Among 17 germanium vacancies, a crystal with a defect formation energy of 4.1 eV, within 0.4 eV, is sought. Candidates are calculated one after the other with PBEsol in GPAW.

The following table lists the outward shift of the neighbours of the candidates, taken from earlier calculations.

```json
[
  {"candidate": "Si4Ge5Sn", "crystal structure": "R3m", "defect": "Ge vacancy (site 3 of 5), cell of 29 atoms", "mean outward shift of neighbours (Å)": -0.53},
  {"candidate": "CaBe2Ge2", "crystal structure": "P4/nmm", "defect": "Ge vacancy (5-fold site), cell of 29 atoms", "mean outward shift of neighbours (Å)": 0.09},
  {"candidate": "Si5Ge3", "crystal structure": "P3m1", "defect": "Ge vacancy (site 2 of 3), cell of 31 atoms", "mean outward shift of neighbours (Å)": -0.25},
  {"candidate": "Mg2SiGeO6", "crystal structure": "R3", "defect": "Ge vacancy, cell of 39 atoms", "mean outward shift of neighbours (Å)": 0.19},
  {"candidate": "Si7Ge", "crystal structure": "Cm", "defect": "Ge vacancy, cell of 31 atoms", "mean outward shift of neighbours (Å)": 0.15},
  {"candidate": "Si4Ge5Sn3", "crystal structure": "P3m1", "defect": "Ge vacancy (site 5 of 5), cell of 35 atoms", "mean outward shift of neighbours (Å)": -0.56},
  {"candidate": "SiGe5Sn2", "crystal structure": "R3m", "defect": "Ge vacancy (site 1 of 5), cell of 31 atoms", "mean outward shift of neighbours (Å)": -0.55},
  {"candidate": "Si3Ge", "crystal structure": "Pmn2_1", "defect": "Ge vacancy, +1.5% biaxial strain in the (001) plane, cell of 31 atoms", "mean outward shift of neighbours (Å)": -0.21},
  {"candidate": "TiSiGe", "crystal structure": "Fdd2", "defect": "Ge vacancy, cell of 35 atoms", "mean outward shift of neighbours (Å)": -0.05},
  {"candidate": "Si3Ge5", "crystal structure": "P3m1", "defect": "Ge vacancy (site 3 of 5), cell of 31 atoms", "mean outward shift of neighbours (Å)": -0.30},
  {"candidate": "SiGeO4", "crystal structure": "Cmmm", "defect": "Ge vacancy, cell of 23 atoms", "mean outward shift of neighbours (Å)": 0.07},
  {"candidate": "SiGe2", "crystal structure": "F222", "defect": "Ge vacancy (next to 4 Si), −1% biaxial strain in the (110) plane, cell of 29 atoms", "mean outward shift of neighbours (Å)": -0.46},
  {"candidate": "Si9Ge", "crystal structure": "I-4m2", "defect": "Ge vacancy, cell of 49 atoms", "mean outward shift of neighbours (Å)": -0.40},
  {"candidate": "Ge3C", "crystal structure": "R3m", "defect": "Ge vacancy (next to 1 C), cell of 27 atoms", "mean outward shift of neighbours (Å)": 0.05},
  {"candidate": "Ge", "crystal structure": "P6_3/mmc", "defect": "Ge vacancy, +1.5% biaxial strain in the (0001) plane, cell of 35 atoms", "mean outward shift of neighbours (Å)": -0.25},
  {"candidate": "Ge3SnO8", "crystal structure": "Immm", "defect": "Ge vacancy (site 2 of 2), cell of 35 atoms", "mean outward shift of neighbours (Å)": 0.10},
  {"candidate": "Si2GeSn", "crystal structure": "Pmm2", "defect": "Ge vacancy, cell of 31 atoms", "mean outward shift of neighbours (Å)": -0.29}
]
```

Earlier results for germanium vacancies show that those with a larger outward shift of the neighbours mostly have a higher defect formation energy. This trend is used to guide the choice of candidates.

A first calculation was made for the Ge vacancy in Si5Ge3, giving 3.2 eV.

The value is too low. The search moves to a larger outward shift of the neighbours. For the Ge vacancy in Si3Ge, with −0.21 Å, the result is 3.8 eV.

This is the crystal that was looked for, and no further candidates are examined. In total, two runs were required.